Picking one of the crystals of space group R-3 that contain oxygen by its minimum direct gap

Which of 11 crystals of space group R-3 that contain oxygen has a minimum direct gap of 6.153 eV, give or take 0.100 eV? To answer this, we calculate the minimum direct gap of one candidate after another, using LDA in CP2K. The table below lists the formation energy of every candidate, taken from earlier calculations.

\begin{tabular}{lr}
\hline
candidate & formation energy (eV/atom) \\
\hline
Al2O3 & -3.31 \\
Y2SnPbO6 & -2.65 \\
MgTiB2O6 & -2.96 \\
La2SnPbO6 & -2.57 \\
MgAg2C2O6 & -1.47 \\
CaSnO3 & -2.50 \\
CaCdC2O6 & -2.03 \\
MgZrB2O6 & -3.07 \\
La2ZrZnO6 & -3.29 \\
Sc2SnPbO6 & -2.63 \\
CdSnO3 & -1.60 \\
\hline
\end{tabular}

For crystals of space group R-3 that contain oxygen, earlier results suggest that a higher formation energy mostly goes with a smaller minimum direct gap. This trend helps us decide which candidate to try next.

The first candidate is Sc2SnPbO6, and the calculation gives 3.328 eV.

Too low. A crystal with a lower formation energy should bring us closer, so we try Al2O3 with -3.31 eV/atom, which gives 6.170 eV.

The search among the crystals is complete, since this one meets the target of 6.153 eV.